### Setting the volume per atom of GaSb (zinc blende) through the strain along [001] under uniaxial stress

Target: a volume per atom of 27.455 Å³ for GaSb (zinc blende), within 0.020 Å³. The setting varied is strain along [001] under uniaxial stress, and each run is carried out with LDA in Quantum ESPRESSO. Only the settings -2.4, -1.6, -0.8 and 0 % are available for runs in this workflow.

The search begins with a run at 0 %. The result is 27.583 Å³. At this point the result is too high. It is known that stretching a crystal usually gives it more volume, so the search moves to -1.6 %, obtaining 27.426 Å³. The target lies between the results at -1.6 % and 0 %, so the next run is at -0.8 %, between the two. It gives 27.503 Å³. The workflow reports no suitable setting. The target, 27.455 Å³, falls between the results of the adjacent settings -1.6 % and -0.8 %, and neither is within the tolerance. -1.6 % is the closer, giving 27.426 Å³. A linear estimate puts the crossing at about -1.30 %.

For reference, the runs are tabulated below in the sequence in which they were made.

\begin{tabular}{lr}
\hline
strain (\%) & volume per atom (Å³) \\
\hline
0 & 27.583 \\
-1.6 & 27.426 \\
-0.8 & 27.503 \\
\hline
\end{tabular}